**Which of the crystals of space group P4mm has the desired electronic permittivity?**

We search among 15 crystals of space group P4mm for one whose electronic permittivity equals 6.07 to within 0.09. Each candidate is calculated in turn, using PBEsol in VASP.

Each candidate's band gap is available from earlier calculations, and the table that follows sets these values side by side.

\begin{tabular}{lr}
\hline
candidate & band gap (eV) \\
\hline
TaNbP2O10 & 3.1 \\
TiGe2SnO6 & 1.1 \\
MoTeO6 & 0.3 \\
SrMgTi2O6 & 2.2 \\
SrCaTi2O6 & 1.8 \\
Mg2ZnCdO4 & 0.6 \\
Ac2BrClO2 & 4.1 \\
ZrSnPb2O6 & 2.3 \\
PbTiO3 & 1.6 \\
MgHfO3 & 2.0 \\
CsNbO3 & 1.6 \\
ZrTiGe2O6 & 1.5 \\
CaTi2SnO6 & 1.1 \\
Ca2ZrTiO6 & 2.9 \\
Ba2BrClF2 & 4.9 \\
\hline
\end{tabular}

Earlier results for crystals of space group P4mm show that those with a larger band gap mostly have a lower electronic permittivity. This trend guides the choice of which candidate to try next.

The first candidate is Ba2BrClF2, and its electronic permittivity comes out as 3.22. Since the value lies below the target, we turn to a crystal with a smaller band gap, namely SrCaTi2O6 with 1.8 eV, and obtain 6.00. This is within the tolerance around the target of 6.07, so the crystal sought has been found.